**Picking one of the crystals of three elements by its linear thermal expansion coefficient at 300 K**

We look for a crystal with a linear thermal expansion coefficient at 300 K of 13.7 ×10⁻⁶/K, within 0.4 ×10⁻⁶/K. There are 10 crystals of three elements to choose from. Each candidate is calculated on its own, with PBEsol in Quantum ESPRESSO.

Earlier calculations give the Debye temperature of each candidate. The table lists them.

| candidate | elastic Debye temperature (K) |
|---|---|
| B2AsN (P-4m2) | 935.63 |
| NaNbSe2 (P6_3/mmc) | 333.45 |
| Sc3AlN4 (I4/mmm) | 932.11 |
| ScAlRh2 (P4/mmm) | 444.89 |
| MgSO4 (Cmcm) | 607.32 |
| RbYTe2 (R-3m) | 189.89 |
| ScAlPd2 (Heusler) | 320.72 |
| HfGeO4 (I4_1md) | 532.84 |
| CdCO3 (R-3c) | 388.74 |
| AlInP2 (P3m1) | 370.25 |

This rule holds for crystals of three elements in earlier results: if the Debye temperature is higher, the linear thermal expansion coefficient at 300 K is mostly smaller. It guides the search. We start with AlInP2. Its linear thermal expansion coefficient at 300 K comes out as 3.4 ×10⁻⁶/K. This is too low. So we pick a crystal with a lower Debye temperature: RbYTe2, with 189.89 K. It gives 17.1 ×10⁻⁶/K. A straight line through the last two results reaches the target at a Debye temperature of about 234.65 K. The nearest remaining candidate is ScAlPd2, with 320.72 K. We get 13.0 ×10⁻⁶/K. Result of the search: none. The wanted crystal should have a Debye temperature above 189.89 K and below 320.72 K. This follows from the search rule and the results so far. But no candidate we have not yet tried is in that range. The closest we got was 13.0 ×10⁻⁶/K, for ScAlPd2.